The aim of this search is to find which of 13 films with (11-20) faces that contain tin has a work function of 3.722 eV, within 0.040 eV. The work function is calculated for one candidate at a time with PBEsol in GPAW 26.7.0.

Earlier calculations give the following values of the mean nearest-neighbour distance for the candidates.

| candidate | crystal structure | film | mean nearest-neighbour distance (Å) |
|---|---|---|---|
| InAuPdSn(11-20) | P3m1 | 8.4 Å | 2.6885 |
| CuAuSnBi(11-20) | P3m1 | 8.7 Å | 2.6586 |
| SnPb2Se3(11-20) | P-3m1 | 6.4 Å | 2.8830 |
| AuSn(11-20) | NiAs type | 6.5 Å | 2.8023 |
| BaSn5(11-20) | P6/mmm | 8.0 Å | 3.1591 |
| Si3GeSnC3(11-20) | P3m1 | 6.7 Å | 1.9423 |
| Si3SnC4(11-20) | P3m1 | 4.8 Å | 1.8556 |
| BaGa4Sn(11-20) | P3m1 | 4.8 Å | 2.7734 |
| InCuAgSn(11-20) | P3m1 | 8.5 Å | 2.6238 |
| LiSn2As2(11-20) | R-3m | 8.0 Å | 2.6638 |
| Hf3Rh2Sn5(11-20) | – | 8 Å, Rh at the surface | 2.7724 |
| SnGeSiC(11-20) | R3m | 11.2 Å | 2.0623 |
| K2Sn2TeC(11-20) | P3m1 | 5.7 Å | 2.6313 |

The choice among the candidates draws on earlier results for films with (11-20) faces that contain tin, in which those with a larger mean nearest-neighbour distance mostly have a smaller work function.

The search started from CuAuSnBi(11-20), for which the calculated work function is 4.443 eV.

Because the result is too high, a candidate with a larger mean nearest-neighbour distance followed, namely SnPb2Se3(11-20) with 2.8830 Å. The calculated value is 4.120 eV.

Since the value exceeds the target, the next candidate was chosen with a larger mean nearest-neighbour distance. This is BaSn5(11-20), at 3.1591 Å, and the result was 3.730 eV.

As this agrees with the target of 3.722 eV, the crystal in question is the one sought, found after three runs.